Using the unnamed code at the PBEsol level, we calculate the isotopically pure lattice thermal conductivity at 300 K of 11 crystals that contain gallium one at a time until a value of 129 W/(m K), within 5 W/(m K), is found. For each candidate, the mean atomic mass is available in advance and is shown below.

| candidate | mean atomic mass (u) |
|---|---|
| Ga5SbAs4 (Imm2) | 77.0 |
| Al2Ga3As5 (R3m) | 63.8 |
| Al3Ga2As5 (I-4m2) | 59.5 |
| GaAl3N4 (R3m) | 25.8 |
| Al2Ga3Sb5 (R3m) | 87.2 |
| Ga6Sb5P (Pmm2) | 88.2 |
| Al2Ga3P5 (R3m) | 41.8 |
| Ga2Se3 (Imm2) | 75.3 |
| InGaZnO4 (R3m) | 44.8 |
| Al2Ga3N5 (R3m) | 33.3 |
| Ga3As2P (I-4m2) | 65.0 |

For crystals that contain gallium, earlier data suggest that the isotopically pure lattice thermal conductivity at 300 K is mostly lower where the mean atomic mass is higher, which is used to direct the search. The search starts with Ga2Se3, yielding 6 W/(m K). With the value too low, a lower mean atomic mass is sought, and GaAl3N4 (25.8 u) is selected. It returns 129 W/(m K). The result agrees with 129 W/(m K) within the tolerance, so this crystal is the one sought.